This section searches 9 crystals of three elements for a density of 5.0 g/cm³ within 0.1 g/cm³, calculating one candidate at a time with PET-MAD-S 1.6+D3(BJ) in UPET 0.3.1.

The table below gives the known mean atomic mass of every candidate.

```
candidate  structure  mean atomic mass (u)
NaLi2F3         Immm                  15.6
AgGaS2          R-3m                  60.4
Si3GeC4           Cm                  25.6
Ba2ZnAs2        Ibam                  98.0
Nb4SiTe4        Pbam                 101.1
WTeSe           C2/m                 130.1
Na3PS4         I-42m                  28.5
Ga2HgS4         Aem2                  66.9
CsHF2         I4/mcm                  43.0
```

The selection relies on a trend found earlier for crystals of three elements: a higher mean atomic mass mostly accompanies a higher density.

The first calculation, for Ba2ZnAs2, yields a density of 5.4 g/cm³. This is too high, so a crystal with a lower mean atomic mass is taken next: Ga2HgS4, with a mean atomic mass of 66.9 u. It gives 5.0 g/cm³. The crystal thus meets the target of 5.0 g/cm³, and no further candidate is examined.